For Hf3Si3N8 (Imm2), the question is which pressure gives a lattice parameter b of 6.137 Å, with a tolerance of 0.005 Å. The runs use r2SCAN in VASP 6.6.1. Calculations are available only at 0, 4, 8 and 16 GPa.

The search begins at 16 GPa, which gives 6.066 Å. So far the value is too low. It is known that pressure usually shortens the lattice parameters, and this points to 8 GPa as the next setting. The calculation there gives 6.113 Å. On a straight line through the last two runs, the target falls at roughly 3.9 GPa. The next run is therefore at 4 GPa, which gives 6.139 Å. The target is reached within the tolerance, and the search finishes here.